# Band gap of Li2HfWO6 (R3) as a function of strain along [0001] under uniaxial stress

This run series determines the strain along [0001] under uniaxial stress at which the band gap of Li2HfWO6 (R3) reaches 3.399 eV, within 0.004 eV. Each run is an r2SCAN calculation in VASP 6.6.1. The structures used here come from a prior relaxation with PBE. Runs are possible only at the following settings: -4.5, -3, -1.5 and 0 %.

The starting setting is 0 %. The calculated value there is 3.314 eV. The first run used the setting at one end of the range, and its value is too low. Only settings on one side of it remain. The next run uses -1.5 %. It gives 3.352 eV.

The last two results define a straight line. This line meets the target at about -3.4 %. The next run uses the nearest setting, -3 %, and gives 3.382 eV. A straight line through the last two runs reaches the target at about -3.8 %. The nearest available setting is -4.5 %. The run at -4.5 % gives 3.399 eV. The result is close enough to the target. The search finishes after four runs.